### Searching films that contain nitrogen for a given density of states near the Fermi level

Which of 12 films that contain nitrogen has a density of states near the Fermi level of 0.345 states/eV per atom, within 0.020 states/eV per atom? To answer this, the candidates are calculated one at a time with PBE in CP2K.

Below, the mean nearest-neighbour distance of each candidate is given. All values stem from earlier calculations.

```
candidate       crystal structure                    film  mean nearest-neighbour distance (Å)
TaNbN(100)                 P4/nmm                   4.7 Å                                2.075
InN(110)                rock salt                   6.6 Å                                2.243
TiN(001)                rock salt                  10.6 Å                                2.080
ZrTiNb2N4(010)               C2/m                   4.7 Å                                2.061
Ca2N(11-20)                  R-3m                   9.0 Å                                2.305
Ti2N(110)                I4_1/amd                   4.4 Å                                1.973
TiMoN2(11-20)               P-6m2                   5.8 Å                                2.017
HfTiN2(110)                P4/mmm                   4.4 Å                                2.124
ZrTiN2(110)                P4/mmm                  11.1 Å                                2.170
ScNb2N3(11-20)                  –  9 Å, Sc at the surface                                2.156
Zr2HfCN2(001)                Immm                   9.8 Å                                2.226
NbN(11-20)                WC type                   7.3 Å                                2.158
```

The choice is guided by earlier results. For films that contain nitrogen, those with a larger mean nearest-neighbour distance mostly show a lower density of states near the Fermi level. The search begins with Ti2N(110), which gives 1.293 states/eV per atom. The value is too high. So the search moves to a larger mean nearest-neighbour distance. The next candidate is Ca2N(11-20) (2.305 Å), which gives 0.310 states/eV per atom. This lies below the target. A crystal with a smaller mean nearest-neighbour distance is tried next: InN(110), at 2.243 Å. The result is 0.201 states/eV per atom. The result for InN(110) moved away from the target. This goes against the rule of thumb. So the mean nearest-neighbour distance is not all that counts. The search goes on. Since the result lies below the target, the next candidate has a smaller mean nearest-neighbour distance. It is ZrTiN2(110), at 2.170 Å, and it gives 0.422 states/eV per atom. By a linear estimate, the target needs a mean nearest-neighbour distance of about 2.195 Å. Among the remaining crystals, Zr2HfCN2(001) is closest (2.226 Å). It gives 0.358 states/eV per atom. The value is close enough to 0.345 states/eV per atom. This crystal is therefore the answer.